# Matching a required ionisation energy within films with (001) faces

This entry records a search among 14 films with (001) faces for one with an ionisation energy of 5.663 eV, within 0.200 eV. Candidates are calculated one after another with HSE06@PBE, using GPAW. All structures used here had previously been relaxed with r2SCAN. The candidates and their band gap, taken from earlier calculations, are shown below.

```
candidate      crystal structure                     film  band gap (eV)
PbF2(001)               P4_12_12                    6.0 Å           5.40
Si(001)                  diamond          6.8 Å, H-capped           2.41
BaO(001)               rock salt                    8.2 Å           3.25
SiGeO4(001)              P-42_1m                    5.6 Å           4.92
MgC2(001)                 I4/mmm                   14.1 Å           3.34
Li9Bi2Sb(001)               Immm                   14.0 Å           1.28
YN(001)                rock salt                   14.6 Å           1.33
SnO2(001)                  Fd-3m                    4.5 Å           2.83
Pb2TeSe(001)                C2/m                    7.3 Å           0.67
ZnS(001)                P4_2/mnm                   11.4 Å           3.58
CaZnF4(001)               I4_1/a                   11.0 Å           7.49
NaAgCl2(001)                   –  11 Å, Na at the surface           3.24
BaO2(001)                 I4/mmm                   16.9 Å           4.02
SrZrO3(001)                 Pnma                    8.6 Å           5.24
```

For films with (001) faces, previous results suggest that the ionisation energy is mostly higher when the band gap is larger, and the candidates are chosen with this in mind. The first calculation, for PbF2(001), gives an ionisation energy of 7.069 eV. The result exceeds the target, so a crystal with a smaller band gap is needed. BaO2(001), with 4.02 eV, gives 5.722 eV. This is the crystal that matches 5.663 eV, so the search finishes here.